**Search over strain along [010] under uniaxial stress for a prescribed uniaxial stress of MoP2 (C2/m)**

The question is at which strain along [010] under uniaxial stress the uniaxial stress of MoP2 (C2/m) equals -3.40 GPa, to within 0.60 GPa. It is answered by LDA calculations carried out in SIESTA. Runs are available only at the following settings: -2, -1, +1 and +2 %.

The initial calculation at +1 % yields 2.83 GPa. As more stretching needs more tensile stress, a value that is too high indicates on which side to continue. The next run uses -2 % and yields -6.60 GPa. A straight line through the two most recent results crosses the target at approximately -1.0 %. Calculated at -1 %: -3.25 GPa. The result agrees with the target of -3.40 GPa within the tolerance. The search is complete after three runs.